**Sifting through crystals that contain platinum for a given mean nearest-neighbour distance**

There are 12 crystals that contain platinum to choose from, and the target is a mean nearest-neighbour distance of 2.665 Å, within 0.010 Å. Each candidate gets its own PBEsol calculation in GPAW. The mean atomic mass of every candidate is already known and is listed below.

```
candidate           mean atomic mass (u)
Pd3PtSi4 (Cmc2_1)                  78.34
PtRu3 (Pmm2)                      124.57
Pt3TeSe3S2 (R3)                   112.65
Ag3Pt (Cu3Au type)                129.67
LiPt2Ge (Heusler)                 117.43
Ni3PdPt2SiGe2 (Pm)                 94.00
Mn3CoNiPt (P4mm)                   79.59
PtBi2 (Pa-3)                      204.35
Cu5Pt3 (R-3m)                     112.87
HfPtS4 (P-4m2)                     83.64
PtIr (CsCl type)                  193.65
PtRu (C2/m)                       148.07
```

For crystals that contain platinum, earlier calculations suggest that the mean nearest-neighbour distance is mostly larger when the mean atomic mass is higher. The choice of candidates follows that trend.

To begin, Ni3PdPt2SiGe2 is calculated. Its mean nearest-neighbour distance is 2.357 Å.

Since the value is below the target, PtIr follows, its mean atomic mass of 193.65 u being higher. It returns 2.681 Å.

Too high, then. Next is PtRu, whose mean atomic mass of 148.07 u is lower, and it yields 2.667 Å.

This crystal fits, and the search ends here.